Goal: which of 8 gold-doped crystals has a substitution energy of 1.7 eV, within 0.1 eV? Substitution energy calculated one candidate at a time, with PBE in VASP.

Earlier calculations give the distance to the site's neighbours of each candidate. They are listed below.

| candidate | crystal structure | defect | mean distance to neighbours (Å) |
|---|---|---|---|
| MgVAs2 | P6_3/mmc | Au-doped, cell of 32 atoms | 2.6421 |
| PtIr3 | Cmmm | Au-doped, cell of 32 atoms | 2.7828 |
| LiMgHgPd | F-43m | Au-doped, cell of 32 atoms | 2.7900 |
| LaAgPbSb | P4/nmm | Au-doped, cell of 32 atoms | 3.2440 |
| CoSi | P2_13 | Au-doped, cell of 32 atoms | 2.6419 |
| MgF2 | rutile | Au-doped, +1.5% biaxial strain in the (001) plane, cell of 24 atoms | 2.2669 |
| TaRu3 | Cu3Au type | Au-doped, cell of 32 atoms | 2.8005 |
| Mg2ZnS3 | Immm | Au-doped, cell of 30 atoms | 2.6791 |

Among gold-doped crystals, earlier results link a larger distance to the site's neighbours to a lower substitution energy in most cases. The choice follows this.

Au-doped TaRu3 first. Result: 0.0 eV.

This is below the target, so a crystal with a smaller distance to the site's neighbours is next: Au-doped MgVAs2, with 2.6421 Å. It gives 1.4 eV.

From the last two results, a straight line points to a distance to the site's neighbours of about 2.6082 Å. Ran Au-doped CoSi (2.6419 Å): 2.8 eV.

End of search. Going by the results and the rule used, the distance to the site's neighbours we want is between 2.6419 Å and 2.6421 Å. No candidate left to try is in that window. Nearest so far: Au-doped MgVAs2 (1.4 eV).